We searched 16 crystals that contain gallium for one with a transverse speed of sound of 2.294 km/s, within 0.090 km/s, calculating the transverse speed of sound of each candidate in turn with MACE-MPA-0 in MACE. Before the search began, we collected the volume per atom of each candidate from earlier calculations, as shown in the table.

```
candidate	structure	volume per atom (Å³)
La2ZnGaNi8	P-6m2	14.994
GaInCu2O4	P2/m	12.899
Ga7SbAs8	Pm	24.555
GaNi7P2	I4/mmm	11.809
AlGa4InP6	R3	21.874
Ga3BP3N	Amm2	16.012
AlGa2Sb3	P3m1	29.784
MgGa2O4	Imma	10.501
Be2AlGa3O8	Pm	11.368
GaIn4Sb5	Imm2	34.754
ScGa3In2N6	P31m	13.557
LiGa2Ag	P2/m	16.458
Ga2O3	R-3c	9.960
Sc5Ga2N7	C2/m	10.962
Ga5SbAs2P2	R3m	23.637
LuGaIn2O6	P-6m2	13.182
```

Previous results for crystals that contain gallium pointed to a lower transverse speed of sound in those with a larger volume per atom, and this served as the guide for the search.

1. We started with Sc5Ga2N7, which gave 4.850 km/s.
2. The result was above the target, and we moved to a larger volume per atom with GaIn4Sb5 (34.754 Å³), which gave 1.865 km/s.
3. A linear estimate based on the last two results gave a volume per atom of about 31.335 Å³. AlGa2Sb3, with 29.784 Å³, came nearest of the candidates left and gave 2.276 km/s.

This was the crystal in question, found after three runs.